Which pressure brings the mean nearest-neighbour distance of Pb (fcc) to 3.501 Å, within 0.005 Å? Calculations with AM05, carried out in SIESTA, settle this. The settings open to calculation are 0, 1, 2 and 4 GPa.

Starting at 0 GPa, we obtain 3.528 Å.
The current value is too high. Since pressure usually brings the atoms closer together, the setting should move accordingly. The next run uses 1 GPa. Its value is 3.502 Å.
With this result the target is met within the tolerance. In total the search took two runs.